**Tuning the volume per atom of PbSb2O6 (P-31m) by pressure**

Target: a volume per atom of 14.54 Å³ for PbSb2O6 (P-31m), to within 0.05 Å³. Variable: pressure. Calculations: PBE, VASP. Calculations are available only at 0, 1.5, 3, 4.5 and 6 GPa.

Run 1: 0 GPa, result 15.25 Å³. The result is too high. The next setting, 3 GPa, was taken on the side indicated by the fact that pressure lowers the volume per atom. It gave 14.75 Å³. A straight line through the last two results puts the target near 4.3 GPa. At 4.5 GPa, the nearest setting available, the value is 14.53 Å³. This meets the target within the tolerance. No further runs were made.

Complete list of runs, in order of execution:

```
pressure (GPa)  volume per atom (Å³)
0                              15.25
3                              14.75
4.5                            14.53
```